Calculations with PBEsol in the unnamed code were used to find the biaxial strain in the (001) plane giving Y3NbO7 (Cmcm) a volume per atom of 13.089 Å³, within 0.020 Å³. Runs were possible only at the following settings: 0, +0.8, +1.6 and +2.4 %.

The run at 0 % came first and gave 12.804 Å³. The next setting, +0.8 %, was chosen on the side indicated by the fact that stretching a crystal usually gives it more volume, as the value so far was too low. It gave 12.942 Å³. A straight line through the last two runs reached the target at about +1.65 %. The nearest setting available, +1.6 %, gave 13.083 Å³. With this the target was reached within the tolerance. The search took three runs in total.